Screening crystals that contain phosphorus for a given volume per atom

The aim is to find which of 12 crystals that contain phosphorus has a volume per atom of 25.80 Å³, within 0.60 Å³. The volume per atom is calculated with MACE-MPA-0+D3(BJ) in MACE 0.3.16, one candidate at a time.

The mean atomic mass of each candidate is already known and is listed in the table below.

| candidate | mean atomic mass (u) |
|---|---|
| Li6AsPO8 (Pm) | 17.2 |
| Ga4InAs2P3 (R3m) | 63.6 |
| In4As3P (P-43m) | 89.4 |
| Al2SbP (P3m1) | 51.7 |
| In2AsP (Pmn2_1) | 83.9 |
| Al3GaP4 (P-43m) | 34.3 |
| Na2NbPO6 (R32) | 26.6 |
| Al3In2As4P (Imm2) | 64.1 |
| Al3In2As3P2 (R3m) | 59.7 |
| B3AsP2 (I-4m2) | 28.2 |
| AlGa3P4 (R3m) | 45.0 |
| Zn3In3AsP2Te3 (Cm) | 88.4 |

Earlier results for crystals that contain phosphorus indicate that the mean atomic mass and the volume per atom mostly rise together. Candidates with a higher mean atomic mass are therefore expected to have a larger volume per atom. The search begins with B3AsP2, and the calculation gives 12.03 Å³. Because the last result is too low, the search moves to a crystal with a higher mean atomic mass, namely In2AsP (83.9 u). The result is 27.21 Å³. The result lies above the target, so the search turns to Al3In2As4P, whose mean atomic mass of 64.1 u is lower. Its calculated value is 24.34 Å³. The interval from 64.1 u to 83.9 u is where, according to the results and the guiding rule, the mean atomic mass of the wanted crystal should lie. None of the candidates not yet computed falls inside it, and the search therefore ended without a result. Its closest approach was In2AsP, at 27.21 Å³.